In this section I try to find which of 17 crystals of space group Pm-3m has a density of 6.95 g/cm³ to within 0.60 g/cm³, calculating the density of one candidate after another with RPBE in VASP. The mean atomic mass of every candidate is already known and is listed in the table below.

| candidate | mean atomic mass (u) |
|---|---|
| Zn | 65 |
| Al | 27 |
| Cr | 52 |
| Sr3SnO | 80 |
| Ga | 70 |
| Se | 79 |
| Ca3AsP | 45 |
| P | 31 |
| Lu | 175 |
| W | 184 |
| Na | 23 |
| Ir | 192 |
| Hf | 178 |
| Tl | 204 |
| La | 139 |
| Rb | 85 |
| Nb | 93 |

Since earlier results for crystals of space group Pm-3m show that a higher mean atomic mass generally comes with a higher density, this was used as a guide in the search.

1. Starting with W, the density comes out as 16.37 g/cm³.
2. As this is too high, a crystal with a lower mean atomic mass was needed, so Zn (mean atomic mass of 65 u) came next and gave 5.65 g/cm³.
3. A linear estimate from the last two results places the target near a mean atomic mass of 79 u. Among the candidates left, Se is closest at 79 u, and its result is 5.60 g/cm³.
4. The value for Se moved away from the target instead of toward it, so the mean atomic mass is not the whole story, and further candidates were tried. Because the last result is too low, Nb was taken next, as its mean atomic mass of 93 u is higher, and the calculation gives 7.49 g/cm³.

That is within the tolerance, which identifies this crystal as the one being searched for.